Calculations with PET-OMAD-S in UPET 0.3.1 are used to find the strain along [010] under uniaxial stress at which the transverse strain of GaIn2P3 (Imm2) matches -0.20 %, with a tolerance of 0.04 %. Runs were possible at -1.6, -0.8, +0.8 and +1.6 % only, and the discussion below is confined to these settings.

The first calculation, at +1.6 %, gives -0.45 %. At -0.8 %, the calculation gives 0.22 %. This setting was selected because the preceding value was too low and because a crystal that is stretched in one direction usually shrinks across it. Drawing a straight line through the two most recent results, the target would be met at approximately +0.70 %. The calculation is therefore made at +0.8 %, the nearest available setting, and gives -0.22 %. This is sufficiently close to the target value of -0.20 %, and the search ends here.